At which share of P replaced by As does the lattice parameter a of BP (zinc blende) come to 4.534 Å, within 0.010 Å? We answer this with MACE-MPA-0 calculations in MACE 0.3.16. Runs are available at 0, 25, 50, 75 and 100 % and at no other setting.

The first run, at 100 %, gives 4.806 Å. With the first run at an end setting already too high, the search continues in the one direction left open. It tries 75 % and obtains 4.738 Å. The last step goes the right way but not far enough, so we continue to 25 %. It gives 4.598 Å. Drawing a straight line through the last two results places the target near 2 %. We take 0 %, the nearest setting we can use, and obtain 4.529 Å. The result lies within the tolerance, which ends the search after four runs.